Among 8 crystals of 5 elements, a crystal with an elastic constant C13 of 87.15 GPa ± 4.00 GPa is sought. Candidates are calculated one after another using SevenNet 0.13.0 at the SevenNet-0+D3(BJ) level. Values of volume per atom from earlier calculations are given for all candidates in the following table.

| candidate | volume per atom (Å³) |
|---|---|
| KLiTaNbS6 (R3) | 21.54 |
| BaSr2MgGe2O8 (P-3m1) | 14.06 |
| K2BaMgP2O8 (P-3m1) | 13.26 |
| CsCdCO3F (P-6m2) | 15.91 |
| ScTaSiGeO8 (I-4m2) | 10.95 |
| BaMgAg2P2O8 (P-3m1) | 12.66 |
| AlGa2InSbAs3 (R3m) | 25.42 |
| ZrHfSiGeO8 (I-4) | 10.17 |

Earlier results for crystals of 5 elements show that those with a larger volume per atom mostly have a lower elastic constant C13. This is used to guide the choice of candidates.

1. The search begins with ScTaSiGeO8, giving 143.41 GPa.
2. As the last result is too high, CsCdCO3F, with a larger volume per atom (15.91 Å³), was calculated next and gave 44.70 GPa.
3. A linear estimate from the last two points places the target near a volume per atom of 13.78 Å³. The closest remaining candidate is BaSr2MgGe2O8, at 14.06 Å³, which yielded 48.38 GPa.
4. As the last result is too low, BaMgAg2P2O8, with a smaller volume per atom (12.66 Å³), was calculated next and gave 63.43 GPa.

The search was ended without a match. On the basis of the results so far and the rule that guided the search, the wanted crystal is expected to have a volume per atom between 10.95 Å³ and 12.66 Å³, but none of the untried candidates falls in that range. The closest result was obtained for BaMgAg2P2O8, at 63.43 GPa.